The target is a density of 7.7 g/cm³, within 0.2 g/cm³. The candidates are 14 crystals that contain indium. They are calculated one after the other with PBE in VASP 6.6.1.

The mean atomic mass is known for every candidate. It is given below:

\begin{tabular}{lr}
\hline
candidate & mean atomic mass (u) \\
\hline
Ga2In2SbP3 (Amm2) & 73 \\
GaIn3Bi4 (P-43m) & 156 \\
AlGaIn2N4 (Fmm2) & 48 \\
AlIn2As3 (I-4m2) & 80 \\
In4AuSb5 (Cm) & 127 \\
InNiPdSn (P3m1) & 100 \\
Zr2InCdNi (Cmmm) & 94 \\
In2PN (Pmn2\_1) & 69 \\
LaInPtSi2 (Pmm2) & 101 \\
InBN2 (P-6m2) & 38 \\
In2Co2AgAu (P-6m2) & 109 \\
InAg2Au (Heusler) & 132 \\
YSc2AlGaInN6 (C2) & 40 \\
Ga2In5Sb7 (R3m) & 112 \\
\hline
\end{tabular}

We rely on a trend seen in crystals that contain indium. There, the density is mostly higher when the mean atomic mass is higher. The trend applies only to crystals that contain indium. First comes In2PN. The calculated density is 5.5 g/cm³. Since the result is too low, the next choice is In2Co2AgAu, with a higher mean atomic mass of 109 u. The calculation gives 10.5 g/cm³. The result is above the target, so we pick a crystal with a lower mean atomic mass. This is AlIn2As3, with 80 u. It yields 4.9 g/cm³. Drawing a straight line through the last two points gives a mean atomic mass near 94 u. Zr2InCdNi, at 94 u, is the nearest remaining choice. It yields 7.8 g/cm³. The result matches the target within the tolerance. The search ends with this crystal after four runs.